We look for the pressure that gives Hf2Pb2N3F3 (Pmmm) a lattice parameter c of 8.412 Å, within 0.010 Å, using r2SCAN+rVV10 calculations in the unnamed plane-wave code. The available runs cover 0, 4, 8, 12 and 16 GPa and nothing in between.

Starting from 16 GPa, the calculation gives 8.371 Å.

So far the result is too low, and pressure usually shortens the lattice parameters. That points the search toward 12 GPa, where the value becomes 8.413 Å. The value meets the target of 8.412 Å within the tolerance. The search is complete after two runs.